Searching crystals that contain sulfur for a wanted effective hole mass

I am looking for a crystal among 10 crystals that contain sulfur whose effective hole mass is 0.14 mₑ, within 0.03 mₑ. Each candidate is calculated in turn with MS2 in GPAW.

Earlier calculations already give the minimum direct gap for every candidate. These values are collected in the following table.

```
candidate          minimum direct gap (eV)
Cd4TeSeS2 (Cm)                       0.782
Li2ScAsS4 (C2/m)                     2.118
Cs2AlGaS4 (C2)                       3.776
MgIn2S4 (spinel)                     2.259
Zn5CdSe2S4 (P3m1)                    1.736
In4SeC2S (I-4)                       0.628
TiPbSO2 (P4/mmm)                     0.367
AlGaAg2S4 (I-4)                      1.800
MgZnSeS (P3m1)                       2.217
Ga4SeC2S (I-4)                       1.667
```

The choice is guided by earlier results for crystals that contain sulfur. In these, crystals with a larger minimum direct gap mostly also have a larger effective hole mass.

The first candidate is Cs2AlGaS4, and its effective hole mass comes out as 2.20 mₑ.

That is too high, so the next candidate should have a smaller minimum direct gap: TiPbSO2, with 0.367 eV. It gives 0.14 mₑ.

So this is the crystal that fits the target of 0.14 mₑ. The search ends after two runs.